We search 12 crystals that contain zirconium for a volume per atom of 26.197 Å³, within 0.600 Å³, with one PET-MAD-S 1.6 calculation in UPET 0.3.1 per candidate.

The mean atomic mass of each candidate is already known:

| candidate | structure | mean atomic mass (u) |
|---|---|---|
| Zr4HfTaNbN7 | Cm | 65.4 |
| CaZrTe3 | Pnma | 102.8 |
| ZrHfNbN3 | P3m1 | 67.4 |
| ZrNbPb2O6 | P4/mmm | 69.5 |
| Zr3Al | Cu3Au type | 75.2 |
| NaLaZr2O6 | Imm2 | 44.0 |
| ZrCuSiAs | P4/nmm | 64.4 |
| BaZrIn6 | P4/mmm | 114.7 |
| ZrHf2PC | R3m | 98.2 |
| ZrPtSi | Pnma | 104.8 |
| ZrHf2SnSe8 | P1 | 99.9 |
| Zr2HfCN2 | P3m1 | 66.8 |

The choice uses the trend found earlier for crystals that contain zirconium: a higher mean atomic mass mostly comes with a larger volume per atom.

The search begins with Zr2HfCN2, with a volume per atom of 12.299 Å³. Being too low, the result calls for a higher mean atomic mass. BaZrIn6, with 114.7 u, gives 26.066 Å³. This crystal matches the target of 26.197 Å³ within tolerance and is the one sought, found after two runs.